Of 10 crystals of space group P2/m, which reaches a density of 4.330 g/cm³, within 0.100 g/cm³? Calculations with rVV10 in VASP answer this, one candidate at a time. For all candidates the mean atomic mass is known and listed below.

| candidate | mean atomic mass (u) |
|---|---|
| HfPdS4 | 68.9 |
| ZrPt3Se4S4 | 93.4 |
| ZrPdS4 | 54.3 |
| TiPtSe4 | 93.1 |
| HfPtSe2S2 | 99.3 |
| PtWSe4 | 115.8 |
| NbSnS4 | 56.6 |
| TiFeTe4 | 102.4 |
| PtMoSe4 | 101.2 |
| NbPt3Se4S4 | 93.5 |

Within crystals of space group P2/m, earlier results show mean atomic mass and density mostly rising together, a higher mean atomic mass with a higher density. This guides the search.

For PtWSe4, the first candidate, the density is 8.453 g/cm³.

Too high. Next is a crystal with a lower mean atomic mass: ZrPdS4, at 54.3 u. It gives 4.313 g/cm³.

This meets the target within the tolerance, so the search ends here with this crystal.